# Density of TiWMo2Te8 (Pmm2) as a function of strain along [100] under uniaxial stress

This section describes a search for the strain along [100] under uniaxial stress that brings the density of TiWMo2Te8 (Pmm2) to 7.777 g/cm³, within a tolerance of 0.004 g/cm³. All runs used rev-vdW-DF2 in VASP 6.6.1. Runs could be performed only at -1.5, -0.75, 0, +0.75 and +1.5 %.

At 0 %, the first calculation yields 7.825 g/cm³. Our value is too high. We know that stretching a crystal usually lowers its density, so the next setting to try is +0.75 %, and it yields 7.803 g/cm³. The linear estimate based on the last two runs is about +1.64 %. At +1.5 %, the nearest setting available, the result is 7.777 g/cm³. This is within the tolerance, so the search is complete.